Of 10 films with (010) faces, the one whose surface energy equals 0.208 J/m² to within 0.030 J/m² is to be identified. Calculations are done singly, with HSE06 using VASP.

The table below lists the mean nearest-neighbour distance of the candidates, taken from previous calculations.

| candidate | crystal structure | film | mean nearest-neighbour distance (Å) |
|---|---|---|---|
| Cu2SiSeS2(010) | Imm2 | 16.5 Å | 2.19 |
| CaAl2O4(010) | P2_1/m | 5.7 Å | 1.92 |
| ZnInAgTe3(010) | Cm | 4.5 Å | 2.64 |
| KTlO(010) | C2/m | 5.4 Å | 2.33 |
| AlGa2As2P(010) | Imm2 | 5.9 Å | 2.39 |
| Al2BAs3(010) | Imm2 | 11.4 Å | 2.22 |
| Al3Ga3Sb2As3P(010) | Cm | 18.4 Å | 2.45 |
| NbAlO4(010) | P2_12_12 | 4.9 Å | 1.82 |
| Al4Sb2AsP(010) | Cm | 6.2 Å | 2.45 |
| InAlN2(010) | Pna2_1 | 13.3 Å | 1.92 |

In earlier work on films with (010) faces, crystals with a larger mean nearest-neighbour distance have mostly shown a lower surface energy. The next candidate is chosen with this in mind.

Starting with Cu2SiSeS2(010), the result was 0.261 J/m². The value lies above the target. The next calculation was for Al2BAs3(010), which has a larger mean nearest-neighbour distance (2.22 Å), and the result was 1.039 J/m². For Al2BAs3(010), the result moved in the wrong direction. This shows that the mean nearest-neighbour distance is not all that matters. The search continues with the remaining candidates. As the value is too high, the search moved to a larger mean nearest-neighbour distance, choosing ZnInAgTe3(010) (2.64 Å). The calculation gave 0.193 J/m². This identifies the crystal in question, and no further candidates were examined.